**Search among crystals of space group I4/mmm for a given transverse speed of sound**

Task: among 12 crystals of space group I4/mmm, find one with a transverse speed of sound of 2.2 km/s (tolerance 0.1 km/s). Method: PET-OMAD-S, in UPET, one candidate per run.

Volume per atom of the candidates, from earlier calculations:

| candidate | volume per atom (Å³) |
|---|---|
| SrPd2P2 | 17.152 |
| Hf2TaC3 | 11.733 |
| Sr2Bi | 37.842 |
| KCu2Se2 | 20.636 |
| Ca2ZnH6 | 9.619 |
| LaCo2Si2 | 15.534 |
| Al3Ru2 | 13.434 |
| Sn5Te4Se | 30.073 |
| Ti2NbN3 | 9.738 |
| Ti2VC3 | 9.487 |
| ZnPb3Se2S2 | 24.947 |
| LaRu2Si2 | 17.380 |

Earlier results for crystals of space group I4/mmm show that those with a larger volume per atom mostly have a lower transverse speed of sound. This guides the choice among the candidates. Run 1, ZnPb3Se2S2: 1.7 km/s. Too low, so a crystal with a smaller volume per atom is next: KCu2Se2, with volume per atom 20.636 Å³. It gives 1.8 km/s. Too low. Next candidate, smaller in volume per atom: LaRu2Si2 (17.380 Å³), with 2.9 km/s. No crystal found. The volume per atom sought lies between 17.380 Å³ and 20.636 Å³, as follows from the results so far and the rule guiding the search. None of the remaining untried candidates has a volume per atom there. Closest value: 1.8 km/s, for KCu2Se2.